Which of 12 crystals that contain aluminium has a formation energy of -0.496 eV/atom, within 0.100 eV/atom? We calculate the formation energy with PBEsol in Quantum ESPRESSO, one candidate at a time. Earlier calculations give the volume per atom of each candidate:

| candidate | structure | volume per atom (Å³) |
|---|---|---|
| Sc4AlN5 | I4/m | 10.6 |
| AlP3N4 | P-43m | 11.2 |
| InAlN2 | C2/m | 10.5 |
| AlBSbP | P3m1 | 19.3 |
| Sc3Zn2AlO8 | R-3m | 11.2 |
| Sc2AlGaO6 | R3 | 10.3 |
| Al3As2P | I-4m2 | 22.0 |
| AlPd2Ir2As | P4mm | 15.3 |
| Al2Ni2Cu | P3m1 | 13.0 |
| AlGaB2N4 | Amm2 | 8.2 |
| Al2CoAg | P4/mmm | 13.6 |
| Al3Mo2 | Fmmm | 15.5 |

Earlier results for crystals that contain aluminium show a trend: the volumes per atom and formation energies mostly rise together. This trend steers the choice of the next candidate. The search begins with Sc3Zn2AlO8, whose formation energy is -2.889 eV/atom. The result stays under the target. The next candidate, Al3As2P, has a larger volume per atom (22.0 Å³) and gives -0.477 eV/atom. This is the crystal sought. The search takes two runs in all.